The question was at which biaxial strain in the (100) plane the density of SiO2 (rutile) reaches 4.28 g/cm³, within 0.01 g/cm³. It was answered by calculations with PBEsol in the unnamed code. The settings at which runs are possible are limited to -1, -0.5, 0, +0.5 and +1 %.

First, a run at +0.5 % was made, giving 4.21 g/cm³. It is known that stretching a crystal usually lowers its density. With the current value too low, the search was therefore moved to -0.5 %, where 4.26 g/cm³ was found. By a linear estimate through the last two runs, about -0.90 % would be needed. At -1 %, the nearest setting available, 4.28 g/cm³ was obtained. This agrees with the target of 4.28 g/cm³ within the tolerance. In total, three runs were made.